The aim was to find, among 12 crystals of space group R-3m that contain oxygen, a crystal whose quasiparticle mass enhancement is 1.24 to within 0.07. Each candidate was calculated separately using PBEsol+DMFT in w2dynamics. These values refer to structures relaxed beforehand with r2SCAN. DMFT describes the paramagnet at 600 K. For each candidate, the maximum lasting d-shell moment from earlier calculations is as follows.

| candidate | max. lasting moment of a d shell (μB) |
|---|---|
| CuPtO2 | 0.52 |
| NbGaO2 | 0.09 |
| PdRuO2 | 0.41 |
| Co3CuPd4O8 | 1.76 |
| ZnPdO2 | 0.08 |
| V4C3O | 0.26 |
| MoGeO2 | 0.13 |
| Zn2PdPtO4 | 0.07 |
| NiCuO2 | 1.40 |
| CoNiO2 | 0.52 |
| Co4CuPt3O8 | 0.00 |
| Fe4C3O | 1.31 |

For crystals of space group R-3m that contain oxygen, previous results indicate that the maximum lasting d-shell moment and the quasiparticle mass enhancement tend to rise together: where the maximum lasting d-shell moment is larger, the quasiparticle mass enhancement is mostly larger as well. This informs the order of candidates. The first candidate is ZnPdO2, with a calculated quasiparticle mass enhancement of 1.08. Since the result is below the target, I chose a crystal with a larger maximum lasting d-shell moment, namely MoGeO2 (0.13 μB), which gave 1.13. That is too low, so the next candidate should have a larger maximum lasting d-shell moment: PdRuO2, at 0.41 μB. It gave 1.50. Draw a straight line through the last two points. It reaches the target at a maximum lasting d-shell moment of roughly 0.21 μB. V4C3O, at 0.26 μB, is the closest match left. It gives 1.32. I have to report that the search did not turn up the crystal. From the data collected so far, and following the selection rule, its maximum lasting d-shell moment ought to lie between 0.13 μB and 0.26 μB. No candidate that has not yet been tried sits in that window. For reference, the closest result was 1.32 for V4C3O.